Using PET-MAD-S 1.6 in UPET 0.3.1, we search for the biaxial strain in the (001) plane at which the in-plane stress of ScAlO3 (Pnma) equals 9.080 GPa to within 1.000 GPa. In answering this, we are restricted to the settings at which a run can be made, namely -2.4, -1.2, +1.2 and +2.4 %.

Our first run is made at -1.2 % and returns -5.396 GPa.

To correct a value that is too low, we use the fact that more stretching needs more tensile stress. It points to +1.2 % as the next setting, for which we find 4.959 GPa.

Fitting a straight line to the last two points, we expect the target at about +2.2 %, so the next run is at +2.4 %, the nearest available setting. It yields 9.497 GPa.

Since this is within the tolerance of the target, the search ends at this point.